Among 16 crystals that contain chlorine, we look for one with a minimum direct gap of 4.4 eV, within 0.3 eV, calculating the minimum direct gap with G0W0@PBE in ABINIT for one candidate at a time. We used structures that had previously been relaxed with PBEsol.

Below, the candidates are listed together with their known mean atomic mass.

```
candidate,structure,mean atomic mass (u)
CsPbBrCl2,P4/mmm,98.18
AgCl,wurtzite,71.66
CsCl,CsCl type,84.18
ZrPCl,P-4m2,52.55
BaCl2,fluorite,69.41
SrCl2,Pnnm,52.84
Cs4PCl,P-6m2,99.68
RbInBrCl,P4mm,78.91
SrCl2,fluorite,52.84
CaCl2,Pnnm,36.99
NaCl,rock salt,29.22
Na3BrCl2,P-6m2,36.63
RbCl,rock salt,60.46
RbClF2,R-3m,39.73
KInBrCl,P4mm,67.32
CsSr2AsCl2,P-6m2,75.66
```

Earlier work on crystals that contain chlorine shows that their mean atomic mass and minimum direct gap mostly move in opposite directions: a higher mean atomic mass tends to mean a smaller minimum direct gap. This informs our choice.

The first candidate is CsPbBrCl2, with a minimum direct gap of 2.7 eV. The value lies below the target, so we move to RbInBrCl, whose lower mean atomic mass of 78.91 u should help. It gives 4.4 eV. That result lies within the tolerance, which makes this crystal the one sought. The search took two runs in total.